Searching over strain along [100] under uniaxial stress for a target mean nearest-neighbour distance in Si4GeSn3 (Cm)

For Si4GeSn3 (Cm) I wanted the strain along [100] under uniaxial stress at which the mean nearest-neighbour distance reaches 2.474 Å, within 0.001 Å. I searched for it with PBEsol calculations in VASP. Runs can be done at -2, -1, 0, +1 and +2 % and at no other setting.

The search began at 0 %, with a result of 2.479 Å. The value so far is too high. Since stretching a crystal usually moves its atoms apart, I moved to −1 %, which gave 2.473 Å. Since this lies within the tolerance, no further runs were needed. The search took two runs in total.